We look for a crystal with a mean nearest-neighbour distance of 1.9638 Å, allowing 0.0300 Å, among 13 crystals that contain magnesium. One candidate at a time is calculated with PBE+D3 in SIESTA. Before the search begins, the mean atomic mass is already available for every candidate, as shown below.

```
candidate     structure  mean atomic mass (u)
MgZn3Te4          P-43m                 91.36
MgCl2         CdI2 type                 31.74
MgZnCd2Se4       P222_1                 78.80
MgZnO2             Cmmm                 30.42
Mg5Te4Se            R3m                 71.09
Mg2HgS3          P6_3mc                 57.56
MgSnO3             Pnma                 38.20
Mg8As4Br3Cl        R-3m                 48.08
SrMg2CO            P3m1                 32.85
MgCd3Te4           P3m1                108.99
Mg5ZnSe6         P4/mmm                 55.06
Mg4TeSe3          P-43m                 57.72
MgZn2CdSi2O8       C2/m                 32.26
```

For crystals that contain magnesium, previous results suggest a simple guide: where the mean atomic mass is higher, the mean nearest-neighbour distance is mostly larger as well. The candidates are picked with this in mind.

We begin with MgSnO3. Its mean nearest-neighbour distance comes out as 2.0718 Å. Since the result lies above the target, we turn to a crystal with a lower mean atomic mass. This is MgZnO2, at 30.42 u, and it gives 1.9670 Å. This crystal is the one that was looked for, so the search ends here.